Band gap among crystals of three elements

Among 12 crystals of three elements, which one has a band gap of 2.8 eV, within 0.1 eV? Calculations with PBE0 in VASP check one candidate at a time. The structures come from an earlier relaxation with PBE.

The table below gives the known mean atomic mass of each candidate.

```
candidate	mean atomic mass (u)
Al3GaSb4 (P3m1)	79.7
Hg5Te3Se2 (R3m)	154.4
SiCO4 (Cmmm)	17.3
ZnSnAs2 (P3m1)	83.5
TiPtGe (half-Heusler)	105.2
Al4As3P (I-42m)	45.5
Al3SbAs2 (Cm)	58.8
AlIn2N3 (P3m1)	49.8
Na3CuO2 (R-3c)	27.4
Ga2CdTe4 (I-4)	108.9
Y2TeO2 (I4/mmm)	67.5
HfSiO4 (C2)	45.1
```

Earlier results for crystals of three elements show that a higher mean atomic mass mostly goes with a smaller band gap. We use this to choose.

The calculation for Y2TeO2 comes first. It gives a band gap of 2.6 eV.

The value is too low. A lower mean atomic mass should help, so we try Al3SbAs2 (58.8 u). It gives 2.1 eV.

The rule of thumb did not hold for Al3SbAs2. Its result moved away from the target. The mean atomic mass is not all that counts. The search goes on. We need a higher value and turn to Al4As3P, with a lower mean atomic mass of 45.5 u. It returns 2.8 eV.

The result meets 2.8 eV. This is the crystal we sought, found after three runs.